From 10 crystals of space group P3m1, a crystal with a Debye temperature of 559.94 K, within 10.00 K, was sought. Each candidate was calculated individually with SevenNet-l3i5 in SevenNet 0.13.0. For each candidate, the volume per atom was already available from earlier calculations and is listed here.

| candidate | volume per atom (Å³) |
|---|---|
| InCoAu2Bi | 22.88 |
| Mg4Hg2TeSe5 | 29.35 |
| Pb3TeSeS | 30.74 |
| MgHg2SeS2 | 27.00 |
| ZnHgO2 | 15.19 |
| AlGa4InP6 | 21.75 |
| NbMoN2 | 10.69 |
| ZnCuS2 | 19.00 |
| Ti3Al2Mo3C4 | 12.58 |
| Hf3Ti3Si2C4 | 13.45 |

Candidates were selected using the trend found earlier for crystals of space group P3m1: a larger volume per atom mostly came with a lower Debye temperature. The initial candidate, Mg4Hg2TeSe5, gave a Debye temperature of 186.52 K. Since the value fell short of the target, the next candidate had a smaller volume per atom. This was Hf3Ti3Si2C4 (13.45 Å³), which gave 496.70 K. As the last result was too low, the search moved to a smaller volume per atom and took NbMoN2 (10.69 Å³), giving 564.84 K. This matched the target of 559.94 K within the tolerance, so this crystal was the one being looked for.